Choosing the biaxial strain in the (0001) plane for MoB2 (P6/mmm) to reach a set maximum zone-centre phonon frequency without LO shift

For MoB2 (P6/mmm), the aim is a maximum zone-centre phonon frequency without LO shift of 937.7 cm⁻¹ within 5.0 cm⁻¹. The biaxial strain in the (0001) plane is varied, and each setting is calculated with PBEsol in Quantum ESPRESSO. The available settings for this search are -3, -2, -1 and 0 %, so the answer has to be taken from these alone.

The initial setting is 0 %, and it gives 866.7 cm⁻¹. Since the value from the first run is too low and that run already used the end of the range, every remaining candidate lies on one side. The next candidate, -1 %, gives 906.3 cm⁻¹. Drawing a straight line through the two most recent points gives roughly -1.8 % for the target. The closest setting we can use is -2 %, and it yields 941.0 cm⁻¹. This is within the tolerance, and the search ends with three runs in total.